At which biaxial strain in the (0001) plane does the volume per atom of BaSr2Ti3O9 (P-3m1) reach 12.74 Å³, within 0.02 Å³? Calculations with rigid-ion Morse in LAMMPS 22 Jul 2025 are used to find it. No settings other than 0, +0.75, +1.5 and +2.25 % can be run.

Run 1, at 0 %: 12.33 Å³. Value too low. The correction follows from the fact that stretching a crystal usually gives it more volume, so +0.75 % is run next and gives 12.47 Å³.

A straight line through the last two runs reaches the target at about +2.20 %. The nearest available setting is +2.25 %, which gives 12.75 Å³. This matches the target within tolerance. Three runs in total.

For reference, the runs described so far, in the order they were made:

| strain (%) | volume per atom (Å³) |
|---|---|
| 0 | 12.33 |
| 0.75 | 12.47 |
| 2.25 | 12.75 |